We seek the share of Te replaced by Se that brings the maximum zone-centre vibration frequency of CdTe (zinc blende) to 146.22 cm⁻¹, within 2.00 cm⁻¹, using PBEsol calculations in VASP 6.6.1. Only the settings 0, 25, 50, 75 and 100 % are available for calculation.

The first run is at 75 % and gives 177.39 cm⁻¹. Since the value is too high and one run cannot show the direction, the next run is at 100 %. It gives 183.50 cm⁻¹.

Away from the target, so the direction is reversed. Run at 50 %: 173.32 cm⁻¹. Since the last step did not go far enough, the next run is further on, at 0 %. Result: 147.50 cm⁻¹. That meets the target of 146.22 cm⁻¹ within the tolerance, so no further run is needed.

The runs, in order of execution:

```
share replaced (%),max. vibration at Γ (cm⁻¹)
75,177.39
100,183.50
50,173.32
0,147.50
```